Choosing the biaxial strain in the (0001) plane for a target density in GaAl3As4 (R3m)

The task is to find the biaxial strain in the (0001) plane at which the density of GaAl3As4 (R3m) reaches 3.99 g/cm³, within 0.01 g/cm³. We answer this with CHGNet 0.3.0 calculations in the chgnet package. The settings we are able to run are -3, -2, -1 and 0 %, and no others.

Our starting point is 0 %, with a result of 3.96 g/cm³. It helps to remember that stretching a crystal usually lowers its density. Our value is too low, so -1 % is the next setting on the right side, and it gives 3.98 g/cm³. This value is close enough to the target, and we stop after two runs.